**Screening of films that contain gallium for a target electron affinity**

Which of 9 films that contain gallium has an electron affinity of 3.081 eV within 0.070 eV? To answer this, the electron affinity was calculated candidate by candidate using SCAN in VASP. The calculations used crystal structures that had been relaxed with PBEsol. The table below lists the band gap of each candidate as known from earlier calculations.

```
candidate         crystal structure                    film  band gap (eV)
AlGaInSb3(11-20)               P3m1                   4.4 Å           1.25
GaCuTe2(110)                      –  8 Å, Te at the surface           0.94
Ga3AsP2(100)                  I-4m2                   5.8 Å           0.42
Ga2Cu2Te3S(110)                   –   8 Å, S at the surface           1.10
Al3GaO6(0001)                     –  9 Å, Ga at the surface           4.51
LaGaO3(100)                       –   8 Å, O at the surface           3.15
ScAlGaN3(110)                  I4mm                   8.6 Å           1.91
Ga2Cu2Te3Se(110)                  –  8 Å, Se at the surface           1.05
Al2GaInP4(11-20)               P3m1                   7.8 Å           2.12
```

The choice of candidates relied on earlier results for films that contain gallium, in which the electron affinity is mostly smaller where the band gap is larger.

The first candidate is AlGaInSb3(11-20), with an electron affinity of 3.810 eV.

The result is too high. The next candidate, Al2GaInP4(11-20), has a larger band gap (2.12 eV) and gives 3.759 eV.

The value lies above the target. LaGaO3(100), whose band gap is larger at 3.15 eV, was calculated next and gives 3.129 eV.

This crystal meets the criterion, and the search stops here.